Finding the share of Ge replaced by Hf that gives SiGe5N8 (R-3m) the wanted lattice parameter c

We looked for the share of Ge replaced by Hf at which the lattice parameter c of SiGe5N8 (R-3m) comes to 14.76 Å, give or take 0.04 Å. All runs were done with PBEsol in VASP. Keep in mind that results exist only at 0, 40, 60, 80 and 100 %.

Starting at 60 %, we get 14.67 Å. The target is higher than that, but one point isn't enough to know which way to go. A run at 80 % gives 14.77 Å. This lands within the tolerance around the target of 14.76 Å, so no further runs are needed. An interpolation between the runs puts the exact value of 14.76 Å at about 78.0 %.